Which of these 12 crystals of space group Pmm2 reaches a mean nearest-neighbour distance of 2.743 Å? A miss of up to 0.030 Å is allowed. We compute the mean nearest-neighbour distance of one candidate after another, using PBEsol in GPAW 26.7.0.

The mean atomic mass is already known for every candidate. It is listed below.

```json
[
  {"candidate": "GaInSbN", "mean atomic mass (u)": 80},
  {"candidate": "HfTi3V2N6", "mean atomic mass (u)": 42},
  {"candidate": "GeSnPbC", "mean atomic mass (u)": 103},
  {"candidate": "Co2NiAg", "mean atomic mass (u)": 71},
  {"candidate": "BaCaAg2Si2", "mean atomic mass (u)": 75},
  {"candidate": "TaNb3As2P2", "mean atomic mass (u)": 84},
  {"candidate": "Ga2In2SbAs3", "mean atomic mass (u)": 89},
  {"candidate": "Ta2O5", "mean atomic mass (u)": 63},
  {"candidate": "TaNbCo5Ru", "mean atomic mass (u)": 84},
  {"candidate": "ZnCdTeSe", "mean atomic mass (u)": 96},
  {"candidate": "InBAsP", "mean atomic mass (u)": 58},
  {"candidate": "GeSn2Pb", "mean atomic mass (u)": 129}
]
```

For crystals of space group Pmm2, earlier results link mean atomic mass and mean nearest-neighbour distance. Where the mean atomic mass is higher, the mean nearest-neighbour distance is mostly larger too. That steers the search. First up is ZnCdTeSe, with a result of 2.559 Å. A higher mean atomic mass should bring the value up. So we try GeSnPbC, at 103 u. The result is 2.348 Å. So GeSnPbC moved us away from the target. The rule of thumb fails here, and the mean atomic mass is not the whole story. The search goes on. A higher mean atomic mass should bring the value up. So we try GeSn2Pb, at 129 u. The result is 2.736 Å. This is the crystal we were looking for.